Picking out one of the crystals of space group R3m by its transverse speed of sound

Among 10 crystals of space group R3m, I'm looking for one whose transverse speed of sound comes to 2.17 km/s, within 0.10 km/s. Method: PET-MAD-S 1.6 in UPET, one candidate per run.

For each candidate, the mean nearest-neighbour distance from earlier calculations is as follows.

```
candidate   mean nearest-neighbour distance (Å)
Zr2Si3GeN8                                 1.91
ZnPtAs2                                    2.40
CoCuSeO                                    1.99
Zn5Te4Se                                   2.59
GaInBiAs                                   2.58
BaHfNCl                                    2.52
AlGa3TlP5                                  2.38
Y2ScAlN4                                   2.28
Al3B2As3P2                                 2.20
Tl3SbTe3                                   3.05
```

Among crystals of space group R3m, a larger mean nearest-neighbour distance has mostly gone with a lower transverse speed of sound in earlier results, so the search uses that as a guide.

1. First candidate: CoCuSeO. Its transverse speed of sound comes out at 2.41 km/s.
2. Too high. Going to a larger mean nearest-neighbour distance, I picked Al3B2As3P2 (2.20 Å), which gives 4.12 km/s.
3. Against the rule of thumb, Al3B2As3P2 moved away from the target. Mean nearest-neighbour distance is a guide, not the whole story. To bring the value down, we pick a crystal with a larger mean nearest-neighbour distance, Zn5Te4Se at 2.59 Å. It gives 2.11 km/s.

That is the one. Finished after three runs.